This memo sets out a search for the pressure giving CdTe (wurtzite) a lattice parameter c of 7.5018 Å within 0.0100 Å, using PET-MAD-S 1.6 calculations in UPET. The settings that can be calculated are 0, 1.5, 3, 4.5 and 6 GPa. Values in between cannot be run.

A first calculation at 0 GPa yields 7.5937 Å. The result stands too high, and pressure usually shortens the lattice parameters. On that basis 1.5 GPa is chosen next and gives 7.5076 Å. That is close enough to the target, and the search stops at this point.